At which biaxial strain in the (001) plane does the density of Ti3TaSi4 (Pmmm) reach 6.17 g/cm³, within 0.01 g/cm³? We answer this with r2SCAN calculations in GPAW. The calculations cover only the settings -0.8, 0, +0.8 and +1.6 %.

At 0 %, the starting point, the calculation yields 6.11 g/cm³.

So far the value is too low. Given that stretching a crystal usually lowers its density, the search turns to -0.8 %, where the calculation yields 6.16 g/cm³.

With this value inside the tolerance, the search stops. It takes two runs in all.